The question is which of 11 crystals that contain nickel has a density equal to 10.5 g/cm³ to within 0.2 g/cm³. Candidates are calculated one after another with r2SCAN, using VASP 6.6.1.

The following table gives the mean atomic mass of every candidate, which is available in advance.

| candidate | mean atomic mass (u) |
|---|---|
| NiS2 (fluorite) | 40.94 |
| NiSi (P2_13) | 43.39 |
| NiO2 (C2/m) | 30.23 |
| NiSi2 (fluorite) | 38.29 |
| Ni3Si (Cu3Au type) | 51.04 |
| CeNi (rock salt) | 99.41 |
| NiTc (WC type) | 77.85 |
| NiGe (zinc blende) | 65.66 |
| Al3Ni2 (P-3m1) | 39.67 |
| Ni2Si (P6/mmm) | 48.49 |
| Ni3Ge (Cu3Au type) | 62.18 |

Selection rule, valid for crystals that contain nickel: a higher mean atomic mass mostly indicates a higher density, according to earlier results.

1. For Al3Ni2, the first crystal calculated, the density comes out as 4.9 g/cm³.
2. To raise the result, NiTc is chosen, whose mean atomic mass is higher (77.85 u). Its value is 10.4 g/cm³.

The result agrees with the target of 10.5 g/cm³ within the tolerance. This crystal is therefore the one sought, found after two runs.